Among 11 sheets that contain tin, one with a minimum direct gap within 0.09 eV of 1.59 eV is sought. Calculations with PBE+D3 in CP2K are run for one candidate at a time.

Listed below is the mean nearest-neighbour distance of the candidates, as found in earlier calculations.

| candidate | form | mean nearest-neighbour distance (Å) |
|---|---|---|
| ZnSn3O4 | single layer | 2.1293 |
| SnO | 4 layers | 2.2693 |
| ZnSnBr6 | 3 layers | 2.6473 |
| ZnSnO2 | single layer | 2.0872 |
| SnSeS | 3 layers | 2.6666 |
| BaSnF4 | 2 layers | 2.3695 |
| SnSe2 | single layer | 2.7548 |
| Sn2Se3S | single layer | 2.6948 |
| SnS2 | 5 layers | 2.6109 |
| CdSnO2 | single layer | 2.2364 |
| ZnSn2O3 | 2 layers | 2.1130 |

For sheets that contain tin, earlier results suggest that the minimum direct gap is mostly smaller where the mean nearest-neighbour distance is larger. Candidates are chosen with this in mind. The search begins with ZnSn3O4, which gives 2.71 eV. With the result too high, BaSnF4 follows, having a larger mean nearest-neighbour distance of 2.3695 Å. It gives 3.54 eV. Contrary to the rule of thumb, BaSnF4 took the value further from the target. Clearly mean nearest-neighbour distance does not decide everything, and the search continues. With the result too high, Sn2Se3S follows, having a larger mean nearest-neighbour distance of 2.6948 Å. It gives 0.91 eV. A linear estimate from the last two results gives a mean nearest-neighbour distance of about 2.6107 Å. With 2.6109 Å, SnS2 is the closest of the remaining crystals, and it yields 1.62 eV. This crystal is the one that was looked for, found after four runs.